# Identifying a crystal among crystals that contain indium with a required density of states near the Fermi level

This brief records a search among 11 crystals that contain indium for a density of states near the Fermi level of 0.237 states/eV per atom (tolerance 0.010 states/eV per atom). Each candidate is calculated in turn with SIESTA 5.4.2 at the WC level. Earlier calculations provide the mean nearest-neighbour distance for every candidate, as given in the following table.

```
candidate             mean nearest-neighbour distance (Å)
InNi2CuSb (P3m1)                                     2.53
AlInSbN (P3m1)                                       2.17
InAgSn2 (P-3m1)                                      2.87
InNi2AgSb (P3m1)                                     2.60
BaIn3 (Cu3Au type)                                   3.49
InAu2Pd (I-4m2)                                      2.90
InNi2AuSb (P3m1)                                     2.59
InAgO (P4/mmm)                                       2.29
LaZn2InAs (P4/nmm)                                   2.73
In2Au (antifluorite)                                 2.85
InSn (NiAs type)                                     3.07
```

Among crystals that contain indium, a larger mean nearest-neighbour distance has in earlier results mostly gone together with a higher density of states near the Fermi level. The search makes use of this tendency.

The search starts with LaZn2InAs, and the result is 0.352 states/eV per atom. Since the value exceeds the target, the next candidate has a smaller mean nearest-neighbour distance. This is InAgO (2.29 Å), which yields 0.240 states/eV per atom. This candidate satisfies the target within the tolerance, which completes the search after two runs.